# Finding a crystal with a chosen minimum direct gap among crystals of space group P3m1 that contain sulfur

Aim: a crystal among 13 crystals of space group P3m1 that contain sulfur with a minimum direct gap of 1.928 eV, within 0.060 eV. Method: G0W0@PBEsol in VASP, one candidate at a time. I took the crystal structures from a previous relaxation with PBE+D3(BJ). The candidates and their known mean atomic masses:

| candidate | mean atomic mass (u) |
|---|---|
| HfSnSe3S | 94.4 |
| In2SeS | 85.2 |
| Ga4Se3S | 68.5 |
| Mo2TeS3 | 69.3 |
| Ga4SeS3 | 56.8 |
| Ga3InSe3S | 74.1 |
| In4Se3S | 91.0 |
| Al4TeSe2S | 53.2 |
| Al4Se3S | 47.1 |
| W2TeS3 | 98.6 |
| Ga3InSe2S2 | 68.3 |
| Hf2Se3S | 104.3 |
| ScGaS3 | 42.2 |

Earlier results for crystals of space group P3m1 that contain sulfur show that those with a higher mean atomic mass mostly have a smaller minimum direct gap. I use this to guide the choice of the next candidate.

I begin with Ga4SeS3 and obtain a minimum direct gap of 2.302 eV.

The value is above the target. I move to Mo2TeS3, whose mean atomic mass is higher (69.3 u), and obtain 1.378 eV.

Linear estimate from the last two results: the target at a mean atomic mass near 61.9 u. The closest remaining candidate is Ga3InSe2S2, with 68.3 u, and it yields 1.784 eV.

I stopped the search after three runs. The results and the search rule point to a mean atomic mass between 56.8 u and 68.3 u for a crystal with a value near 1.928 eV, yet no candidate I have not yet computed lies in this interval. Of the crystals computed, Ga3InSe2S2 came closest, with 1.784 eV.